We look for a crystal with a band gap of 1.4 eV, allowing 0.1 eV. There are 13 candidates, all crystals that contain gallium. The calculations use PBEsol in Quantum ESPRESSO 7.5, one candidate at a time.

Each candidate's mean atomic mass is known in advance. It is given below.

```
candidate            mean atomic mass (u)
Mn3GaFe3P (P-4m2)                      54
AlGaPbO4 (Cc)                          53
YScGa2O6 (P-3m1)                       37
Al2GaInSbAs3 (P2_1)                    73
Cs4VGaCl12 (R-3m)                      60
Al2GaAs3 (I-4m2)                       58
Ga3InAs3P (Pm)                         72
ScAl2GaS6 (R3)                         36
Ga3PO7 (R3m)                           32
AlGa2SbN4 (P-4m2)                      43
NbGaPb2O6 (P4/mmm)                     67
GaTlAsP (R3m)                          95
NbGaO4 (P2/c)                          38
```

The rule for crystals that contain gallium is simple. A higher mean atomic mass mostly comes with a smaller band gap. So mean atomic mass guides the search.

1. The calculation for Mn3GaFe3P comes first. It gives a band gap of 0.0 eV.
2. Below the target. The next candidate, ScAl2GaS6, has a lower mean atomic mass of 36 u. It gives 1.4 eV.

This is the crystal we were looking for.